Determination of the share of Au replaced by Pd at which Au (fcc) attains a specified mean nearest-neighbour distance

The share of Au replaced by Pd at which the mean nearest-neighbour distance of Au (fcc) reaches 2.79 Å, within 0.01 Å, is sought. It is determined by calculations with PBE in VASP. Only the settings 0, 25, 50, 75 and 100 % can be used for runs.

A first calculation is made at 25 %, with the result 2.90 Å. As the result is too high and a single run does not indicate the direction, a second calculation is performed at 75 %, yielding 2.82 Å. A linear estimate from the last two results places the target near 94 %. The closest setting available is 100 %, which yields 2.79 Å. The tolerance is met, and no further runs are needed. In all, three runs were made.